# Adjusting the biaxial strain in the (0001) plane to reach a set strain normal to the plane in Si3Ge (R3m)

We sought the biaxial strain in the (0001) plane at which the strain normal to the plane of Si3Ge (R3m) reaches 1.29 % to within 0.10 %, using PBE calculations in GPAW 26.7.0. Runs are available at -3, -1.5, +1.5 and +3 % and at no other settings.

The search started at +3 %, where the value obtained was -1.08 %. The current result was too low, and given that a crystal that is stretched in a plane usually gets thinner across it, the appropriate next setting was +1.5 %. This run returned -0.57 %.

From a linear estimate through the last two runs, the target should be reached at roughly -4.0 %. At -3 %, the closest accessible setting, the value was 1.28 %. With this value inside the tolerance, the search was concluded.